Problem: which of 11 crystals of three elements has an electronic permittivity of 5.44, within 0.20? The electronic permittivity is calculated with PBE in VASP, one candidate at a time.

For each candidate, the band gap is already available from previous calculations:

| candidate | structure | band gap (eV) |
|---|---|---|
| ZnPtF6 | R-3 | 1.9 |
| TiPtSn | half-Heusler | 0.8 |
| BaCaO2 | P4/mmm | 2.1 |
| Li4SO | P4/mmm | 2.8 |
| Sr3CdF8 | Pm-3m | 4.7 |
| NbVO5 | Pmc2_1 | 1.5 |
| ZnBeS2 | P3m1 | 3.1 |
| VTl3Se4 | I-43m | 1.6 |
| CeSiO4 | I4_1/amd | 1.4 |
| TiSiO4 | Pmma | 3.3 |
| Mg2ZnS3 | P-3m1 | 1.6 |

In earlier results for crystals of three elements, the band gap and the electronic permittivity mostly move in opposite directions: a larger band gap, a lower electronic permittivity. This trend guides the search among the candidates.

The first candidate is BaCaO2. Its electronic permittivity comes out at 4.11. To raise the result, ZnPtF6 is taken next, with a smaller band gap of 1.9 eV. It gives 3.24. The rule of thumb fails for ZnPtF6, whose result moved away from the target. So the band gap is not sufficient as a guide, and the search proceeds. Since the value is below the target, we move to a smaller band gap and take CeSiO4, whose band gap is 1.4 eV. The result is 6.03. From the last two results, a straight line places the target near a band gap of 1.5 eV. Nearest among those left: NbVO5 (1.5 eV). Result: 5.36. The tolerance is met, and the search ends with this crystal.